Adjusting biaxial strain in the (100) plane to reach a target density in Sc3AlGa2N6 (Cm)

At which biaxial strain in the (100) plane does Sc3AlGa2N6 (Cm) have a density of 4.21 g/cm³, to within 0.01 g/cm³? Calculations with SevenNet-l3i5 in SevenNet are used to answer this. The available settings are -0.8, 0, +0.8 and +1.6 %, and runs at settings in between are not possible.

The first run, at 0 %, gives 4.26 g/cm³. Our value at this stage is too high, and stretching a crystal usually lowers its density. The next setting is therefore +1.6 %, with a result of 4.17 g/cm³. Using a straight line through the two latest results gives about +0.89 %, and the run at +0.8 %, the nearest setting, gives 4.21 g/cm³. Being within the tolerance, this result concludes the search.